The thickness of a film with (11-20) faces at which the mean nearest-neighbour distance of NbN (WC type) attains 2.176 Å, to within 0.003 Å, is to be determined. For this purpose, calculations are carried out with PBE using VASP. The settings open to calculation are restricted to 5.9, 8.9, 11.8 and 14.8 Å.

The starting point is 5.9 Å, for which 2.119 Å is found. The first run was made at the outermost setting available, and the value it gave lies below the target. Only settings on one side therefore remain, and the next run is made at 11.8 Å, which gives 2.177 Å. With this result the target of 2.176 Å is reached within the tolerance, and the search is ended.